Goal: among 13 crystals that contain niobium, find one whose minimum direct gap is 2.09 eV within 0.10 eV. Calculations use PBEsol in Quantum ESPRESSO, one crystal at a time. Earlier calculations provide the following values of mean nearest-neighbour distance for the candidates.

| candidate | structure | mean nearest-neighbour distance (Å) |
|---|---|---|
| ScNbPb2O6 | Amm2 | 2.0327 |
| NbInPt | half-Heusler | 2.6814 |
| Cs3NbO8 | I-42m | 1.8912 |
| Y2TaNbO8 | C2 | 1.9536 |
| Sr2NbGaO6 | P4/mmm | 2.0948 |
| Li2TaNbO6 | Pmm2 | 1.9285 |
| NaNbO3 | R-3 | 1.9881 |
| LaNbS4 | C2/c | 2.4544 |
| NbGaPt | half-Heusler | 2.5946 |
| CsNbS3 | Amm2 | 2.5093 |
| AgNbO3 | cubic perovskite | 2.1368 |
| NbAu3Se4 | P-43m | 2.5270 |
| Nb2O5 | C2/c | 1.8619 |

Earlier results show a trend for crystals that contain niobium. A larger mean nearest-neighbour distance usually comes with a smaller minimum direct gap. We choose candidates with this in mind.

1. The first candidate is LaNbS4. Its minimum direct gap comes out as 0.36 eV.
2. That falls short. A smaller mean nearest-neighbour distance should help, so we take Sr2NbGaO6 with 2.0948 Å. It yields 1.51 eV.
3. The linear estimate is a mean nearest-neighbour distance of about 1.9134 Å. The closest remaining candidate is Li2TaNbO6, at 1.9285 Å, which gives 2.03 eV.

That matches 2.09 eV. The search ends after three runs.